We search 16 crystals that contain magnesium for a maximum zone-centre phonon frequency without LO shift of 294.8 cm⁻¹, within 20.0 cm⁻¹, with one SevenNet-0 calculation in SevenNet 0.13.0 per candidate.

Previously calculated bulk moduli of the candidates are given in the table below.

```
candidate          bulk modulus (GPa)
Mg2ZnCd2Te5 (R3m)               36.59
Mg3Zn2CdS6 (Pm)                 57.93
Mg3Cd5O8 (Pm)                   98.23
MgHf2Nb (Pmm2)                  90.77
MgZn2Se3 (Pmm2)                 52.77
Mg3Zr2O7 (Cmc2_1)              135.60
Cs3MgBr5 (I4/mcm)                8.18
MgZn3Se4 (Pm-3m)                68.27
MgHfB4 (Pmmm)                  184.04
Mg4TeSe3 (P3m1)                 41.03
MgAg2SiS4 (I-4)                 51.25
Mg2HfSnO6 (R3)                 156.39
MgCoTe4 (P2_1/c)                55.27
Mg3Zn2CdO6 (Pm)                113.13
MgZn2CdTe4 (Cm)                 38.35
MgCo2O3 (Imm2)                 108.18
```

Among crystals that contain magnesium, a higher bulk modulus has mostly gone with a higher maximum zone-centre phonon frequency without LO shift in earlier results. The choice is guided by this.

1. The search begins with Mg2ZnCd2Te5, with a maximum zone-centre phonon frequency without LO shift of 253.3 cm⁻¹.
2. The value falls short of the target, so MgAg2SiS4, with a higher bulk modulus of 51.25 GPa, comes next and gives 437.2 cm⁻¹.
3. Linearly, the last two results point to a bulk modulus of about 39.90 GPa. Among the remaining candidates, Mg4TeSe3 (41.03 GPa) is closest. It gives 288.3 cm⁻¹.

This result is within tolerance of the target, so this is the crystal sought.